The aim is to find the biaxial strain in the (0001) plane at which ScInCu2O4 (P-3m1) has a density of 5.60 g/cm³, to within 0.01 g/cm³. Calculations use r2SCAN in the unnamed plane-wave code. The available settings are -1, 0, +1 and +2 %. No other settings can be run.

At 0 %, the first run gives 5.53 g/cm³. The value so far is too low. Since stretching a crystal usually lowers its density, the next setting is −1 %. It gives 5.60 g/cm³. This is within the tolerance, so the search ends.